Search among 9 crystals of space group R3m that contain selenium for a maximum zone-centre phonon frequency without LO shift of 209.69 cm⁻¹, within 10.00 cm⁻¹. Each maximum zone-centre phonon frequency without LO shift is calculated separately, with PBE in VASP.

The mean atomic mass of each candidate is already known:

\begin{tabular}{lr}
\hline
candidate & mean atomic mass (u) \\
\hline
LiGaSe2 & 59 \\
MgAlGaSe4 & 62 \\
LiBSe2 & 44 \\
ZnCuSe2 & 72 \\
CdPbSeS & 108 \\
LiAlSe2 & 48 \\
Mg2SeS & 40 \\
MgPbTeSe & 110 \\
BaPbSeS & 114 \\
\hline
\end{tabular}

The choice rests on earlier results for crystals of space group R3m that contain selenium. In these, the maximum zone-centre phonon frequency without LO shift mostly falls as the mean atomic mass rises. For LiAlSe2, the first candidate, the calculation gives 454.05 cm⁻¹. The result is above the target. So the next pick is ZnCuSe2, with a higher mean atomic mass of 72 u. It gives 202.85 cm⁻¹. That is close enough to 209.69 cm⁻¹. This crystal is the answer.